Calculations with PBEsol in VASP are used to find the share of Sn replaced by Ge at which the density of SiSn (zinc blende) comes to 4.54 g/cm³, within 0.03 g/cm³. The available runs cover 0, 25, 50, 75 and 100 % and nothing in between.

At 75 %, the first calculation yields 4.12 g/cm³. That is too low, and a single run does not show which way to go, so a second run follows at 50 %. It gives 4.28 g/cm³. A straight line through the last two runs reaches the target at about 9 %. The nearest available setting is 0 %, which gives 4.52 g/cm³. The value meets the target of 4.54 g/cm³ within the tolerance. The search is complete after three runs.

All of the runs discussed above are gathered here in the order they were performed.

```
share replaced (%)  density (g/cm³)
75                             4.12
50                             4.28
0                              4.52
```